The goal is to find which of 17 crystals that contain arsenic has a volume per atom of 13.58 Å³, within 0.60 Å³. The volume per atom is calculated with PBE in VASP, one candidate at a time.

For all candidates, the mean atomic mass is already available. The following table lists it.

| candidate | structure | mean atomic mass (u) |
|---|---|---|
| Y2ScAsN4 | Pmm2 | 44 |
| Ag2As2Te2SeS3 | Cm | 80 |
| Al2Ga3As5 | I-4m2 | 64 |
| Hf4Ni3As6P2 | P-4m2 | 93 |
| ZnSiAsP | R3m | 50 |
| Ga2In4Sb3As3 | Pmn2_1 | 99 |
| CoW2AsP2 | C2/m | 94 |
| Al2Ga4As3P3 | Cm | 54 |
| Pt6SbAs | P4/nmm | 171 |
| NiAs2 | Pa-3 | 70 |
| Mg3Co11As6P | Pm | 57 |
| Ga2TlAs3 | I-4m2 | 95 |
| Ga2InAs2P | P3m1 | 73 |
| In2AsP | R3m | 84 |
| Sr4Mn5As5 | Amm2 | 71 |
| Al3AsN2 | Imm2 | 31 |
| ZnPbAsP | I2_12_12_1 | 95 |

We use a trend to guide the search. For crystals that contain arsenic, earlier results link a higher mean atomic mass to a larger volume per atom in most cases.

For the first run, I chose Al2Ga3As5. Its calculated volume per atom is 23.68 Å³.

This is too high. The next choice is Al3AsN2, which has a lower mean atomic mass of 31 u. Its result is 13.73 Å³.

This crystal meets the target. No further candidates need to be checked.